The question here is which of 13 crystals of space group P3m1 that contain nitrogen has a volume per atom of 17.37 Å³, within 0.30 Å³. The volume per atom is calculated one candidate at a time with rev-vdW-DF2 in VASP. The following table gives the mean atomic mass of all candidates, which is known beforehand.

| candidate | mean atomic mass (u) |
|---|---|
| Sc2AlB3N6 | 19.4 |
| GaB5PN5 | 18.7 |
| AlGa3SbN3 | 50.0 |
| Al3In3Sb2N4 | 60.4 |
| In3B3AsN5 | 43.5 |
| Al3Sb2As3N4 | 50.4 |
| AlGa2SbN2 | 52.7 |
| Al4In2AsN5 | 40.2 |
| Al2B2AsN3 | 24.1 |
| LiBiNF | 62.2 |
| ZnPbNCl | 80.5 |
| ScAlBN3 | 20.8 |
| GaB2PN2 | 25.1 |

The choice of candidates was guided by a trend seen in earlier results for crystals of space group P3m1 that contain nitrogen: those with a higher mean atomic mass mostly have a larger volume per atom. Starting with GaB5PN5, the volume per atom comes out as 9.30 Å³. The result lies below the target, so AlGa2SbN2 is tried next, as its mean atomic mass is higher (52.7 u). It gives 16.25 Å³. A linear estimate points to a mean atomic mass of about 58.2 u. Among the remaining crystals, Al3In3Sb2N4 is closest (60.4 u). For it, 17.39 Å³ is found. Since this lies within the tolerance, this crystal is the one being searched for.